Among 13 crystals of the NiAs type, we are looking for one with a Young's modulus of 74.16 GPa, within 10.00 GPa. We compute the Young's modulus for one crystal after another, using MACE-MPA-0 in MACE 0.3.16. Each candidate's volume per atom is already known from earlier calculations, and the table collects them:

```
candidate  volume per atom (Å³)
LaAs                      30.03
CdTe                      29.05
NiSe                      15.59
TaN                       10.86
FePd                      14.07
NiS                       13.47
NiPd                      13.39
ZrC                       12.98
NiSb                      17.75
PdSb                      21.15
TaC                       11.62
NiTe                      18.74
PbS                       27.57
```

To choose the next candidate, we lean on earlier results for crystals of the NiAs type, which show that those with a larger volume per atom mostly have a lower Young's modulus.

The first candidate is NiTe, which gives 94.08 GPa. The result exceeds the target, so a larger volume per atom is needed. PdSb has 21.15 Å³ and gives 76.46 GPa. That matches the target of 74.16 GPa, and we can stop after two runs.